At which pressure does the minimum direct gap of CdS (zinc blende) reach 2.813 eV, within 0.010 eV? I answer this with PBE0 calculations in PySCF. The geometries come from an earlier relaxation with PBEsol. Available settings: 0, 2, 4, 6 and 8 GPa. Calculations at other settings are not possible.

My first run is at 0 GPa. It gives 2.611 eV.

My first run used the setting at one end of the range, and its result came out too low. That leaves only settings on one side, so I ran 4 GPa next, which gives 2.751 eV.

Fitting a straight line to the last two runs, I expect the target near 5.8 GPa. The run at 6 GPa, the nearest option, gives 2.808 eV.

This meets the target within the tolerance, which ends the search after three runs.